**Determination of the biaxial strain in the (0001) plane at which SiSnC2 (P3m1) attains a specified effective electron mass**

A value of the biaxial strain in the (0001) plane is sought for which SiSnC2 (P3m1) has an effective electron mass of 0.489 mₑ, within 0.005 mₑ. The effective electron mass is calculated with PBE using VASP 6.6.1. Calculations are available only at the settings -2.4, -1.2, 0, +1.2 and +2.4 %.

At -1.2 %, a value of 0.470 mₑ is obtained.

As the result is too low and a single run does not indicate the direction, a second calculation is performed at +1.2 %, yielding 0.390 mₑ.

Moving this way led away from the target, so the next run is made at -2.4 %, yielding 0.489 mₑ.

The target of 0.489 mₑ is thus reached within the tolerance, and the search ends here.